Which of the 12 crystals of three elements has a density of 9.736 g/cm³, give or take 0.300 g/cm³? I checked one candidate at a time with GAM calculations in VASP. Below is the mean atomic mass of each candidate, which was known beforehand.

```
candidate              mean atomic mass (u)
CuPN2 (I-42d)                            31
TiPtGe (half-Heusler)                   105
Al2PN (P4/mmm)                           25
MgHF (P4/nmm)                            15
Lu2NiO4 (I4/mmm)                         68
Al4Ni3Ag (Im-3m)                         49
TiPtSn (half-Heusler)                   121
ZnSnO3 (I4/mcm)                          46
Al3Ni2Pt (P4/mmm)                        66
Ga2SiS (I-42d)                           50
Al8NiAg7 (Pm-3m)                         64
Mg3PN (Pm-3m)                            24
```

To choose, I relied on what earlier results show for crystals of three elements: where the mean atomic mass is higher, the density is mostly higher too. First up was Al2PN, with a result of 3.373 g/cm³. That is too low, so the next candidate needed a higher mean atomic mass: TiPtGe, with 105 u. It gave 9.657 g/cm³. That matches the target of 9.736 g/cm³, so the search among the crystals ended here after two runs.